# Selection of films that contain manganese by maximum atomic spin moment

Question: which of 8 films that contain manganese has a maximum atomic spin moment of 2.578 μB, within 0.060 μB? Method: LDA in the unnamed plane-wave code, one candidate per run. For each candidate, the density of states near the Fermi level is known from earlier calculations. The values follow.

| candidate | crystal structure | film | DOS within 0.2 eV of the Fermi level (states/eV per atom) |
|---|---|---|---|
| Mg2MnZn3S6(110) | – | 7 Å, Mg at the surface | 0.167 |
| Ba2MnZn3S6(110) | – | 7 Å, Ba at the surface | 0.237 |
| MnZnS2(110) | – | 7 Å, Mn at the surface | 0.405 |
| CaMn2AsP(11-20) | P3m1 | 3.7 Å | 0.682 |
| MnZn3Sn2S6(110) | – | 7 Å, Sn at the surface | 0.229 |
| MnRhP4(110) | P2/m | 9.7 Å | 0.528 |
| MnNiS2(10-10) | R-3m | 4.8 Å | 0.725 |
| NbMnGe(10-10) | P-62m | 11.0 Å | 0.892 |

Earlier results for films that contain manganese show that a higher density of states near the Fermi level mostly goes with a smaller maximum atomic spin moment. This guides the choice of candidates.

The first run is for Mg2MnZn3S6(110). Its maximum atomic spin moment is 3.856 μB.

Too high. MnZnS2(110) is chosen next for its higher density of states near the Fermi level of 0.405 states/eV per atom. The result is 3.805 μB.

Above the target. The search turns to CaMn2AsP(11-20), whose density of states near the Fermi level is 0.682 states/eV per atom, a higher value. Its result is 2.607 μB.

This crystal is the match. The search took three runs.